Finding a crystal with a given density of states near the Fermi level among crystals that contain iridium

The task: find one of 9 crystals that contain iridium whose density of states near the Fermi level is 0.8 states/eV per atom, within 0.1 states/eV per atom. We calculate candidates one by one with WC in Quantum ESPRESSO. We take the structures as relaxed with r2SCAN.

We already know the mean atomic mass for each candidate:

| candidate | structure | mean atomic mass (u) |
|---|---|---|
| PdPt2IrSi4 | Pm | 100.14 |
| GaNiIrBi | Pmn2_1 | 132.40 |
| Al2CuIr | Cmme | 77.43 |
| NiIrSi2 | Pmn2_1 | 76.77 |
| Ni3IrSi2Ge2 | Pm | 71.22 |
| PdIr5 | P-3m1 | 177.92 |
| IrRu | P-3m1 | 146.64 |
| Fe2IrSn | F-43m | 105.66 |
| IrSi2 | fluorite | 82.80 |

The choice follows a trend from earlier results for crystals that contain iridium: a higher mean atomic mass mostly comes with a higher density of states near the Fermi level. The first candidate is GaNiIrBi. Its density of states near the Fermi level comes out as 0.5 states/eV per atom. The value falls short. We choose PdIr5, whose mean atomic mass of 177.92 u is higher. The calculation yields 1.0 states/eV per atom. We need a lower value, so we move to a lower mean atomic mass. IrRu has 146.64 u and gives 0.9 states/eV per atom. This crystal meets the target. No further calculation is needed.